This section determines the strain along [010] under uniaxial stress at which Na2PHO4 (P2_1) has a uniaxial stress of -0.58 GPa, to within 0.07 GPa, using r2SCAN calculations in VASP 6.6.1. I could run the calculations only at the following settings: -1, -0.5, +0.5 and +1 %.

At +1 %, the first calculation yielded 0.74 GPa. The last result was too high, and because more stretching needs more tensile stress, the following run used +0.5 %. It returned 0.38 GPa. A straight line through the last two runs reaches the target at about -0.83 %. The nearest available setting is -1 %, and it gave -0.57 GPa. This is within the tolerance, so the search ended there after three runs.